Finding the number of layers that gives Ga2TeSe (P3m1) its wanted minimum direct gap

The task: find the number of layers that gives Ga2TeSe (P3m1) a minimum direct gap of 0.968 eV, within 0.050 eV. We use r2SCAN+D3(BJ) in GPAW. PBE+D3(BJ) provides the relaxed crystal structures that these calculations start from. Only the settings 1, 2, 3 and 4 layers are available for a run, and the search stays within them.

A first run at 2 layers returns 1.379 eV. The value is too high, but one run cannot tell us the direction. So we try 1 layer and obtain 1.691 eV.

We reverse direction, because the last step increased the distance to the target. At 3 layers we get 0.966 eV. The result falls within the tolerance, which completes the search.